# Search over biaxial strain in the (001) plane for the mean nearest-neighbour distance of NiSi2 (fluorite)

Target: a mean nearest-neighbour distance of 2.3547 Å for NiSi2 (fluorite), to within 0.0010 Å. Variable: biaxial strain in the (001) plane. Calculations: MACE-MPA-0, MACE. Calculations are available only at -1.2, 0, +1.2 and +2.4 %.

At 0 %, the calculation yields 2.3586 Å. The result is too high. The next setting, −1.2 %, was taken on the side indicated by the fact that stretching a crystal usually moves its atoms apart. It gave 2.3518 Å. Neither −1.2 % nor 0 % gives a result within the tolerance, although the target 2.3547 Å lies between their results and no setting lies between them. The better of the two is −1.2 %, at 2.3518 Å. The linear estimate for the target is about −0.7 %.